Candidates from crystals of three elements for a required formation energy

Candidates: 14 crystals of three elements. Wanted: a formation energy of -0.505 eV/atom, allowing 0.100 eV/atom. Each is calculated in turn with LDA in GPAW 26.7.0. Candidates with their known mean atomic mass:

| candidate | mean atomic mass (u) |
|---|---|
| SiPbF6 (R-3) | 43.7 |
| ScSbTe3 (C2) | 109.9 |
| Hg4TeSe3 (Cm) | 145.9 |
| Si2SnO6 (C222) | 30.1 |
| Mn4Ni3Pd (Im-3m) | 62.8 |
| NbCu3Te4 (P-43m) | 99.2 |
| ZrGe2O6 (C222) | 36.9 |
| GaBiO3 (P6_3/mmc) | 65.3 |
| Pt2MoSi3 (Pmc2_1) | 95.1 |
| Ti2FeS4 (C2/m) | 40.0 |
| In2Cu3Ag3 (Pmm2) | 93.0 |
| Mo2SeS3 (P-3m1) | 61.2 |
| SiGe3S8 (R-3m) | 41.9 |
| NbAlRu2 (Heusler) | 80.5 |

Within crystals of three elements, earlier results suggest that a higher mean atomic mass mostly means a higher formation energy. Candidates picked with that in mind.

Began with Ti2FeS4 and got -1.420 eV/atom. Since the last result is too low, tried GaBiO3 (a higher mean atomic mass, 65.3 u) and got -1.699 eV/atom. The result for GaBiO3 moved away from the target, against the rule of thumb, so mean atomic mass is not all that counts. Carrying on. Going to a higher mean atomic mass because the value is too low: ScSbTe3, mean atomic mass 109.9 u, result -0.543 eV/atom. This is the crystal sought (target -0.505 eV/atom). Search stopped after three runs.